Which of 11 crystals of three elements has a transverse speed of sound of 3.87 km/s, within 0.09 km/s? To answer this, the transverse speed of sound is calculated for one candidate at a time with PBEsol in SIESTA 5.4.2. Known values of mean atomic mass for the candidates are as follows.

```
candidate                  mean atomic mass (u)
KMnF3 (cubic perovskite)                  30.21
ScTaO4 (Cmmm)                             48.32
ZnHg2S3 (P3m1)                            93.79
TiAlCu2 (Heusler)                         50.49
AlIn2P3 (I-4m2)                           58.26
TiInCu2 (Heusler)                         72.44
MgZnSe2 (P4/mmm)                          61.91
ZrSn3S8 (R-3m)                            58.65
Cd2TeS (I-42d)                            96.12
TiVC2 (P4/mmm)                            30.71
BaNbO3 (cubic perovskite)                 55.65
```

Previous work on crystals of three elements shows that a higher mean atomic mass usually goes with a lower transverse speed of sound. Within crystals of three elements, this serves as a guide when choosing which candidate to calculate.

The first candidate is ZnHg2S3, with a transverse speed of sound of 1.54 km/s.

That falls short, so the next candidate is BaNbO3, with a lower mean atomic mass of 55.65 u. The calculation gives 3.86 km/s.

Being within the tolerance, this crystal satisfies the search, and no further candidates are examined.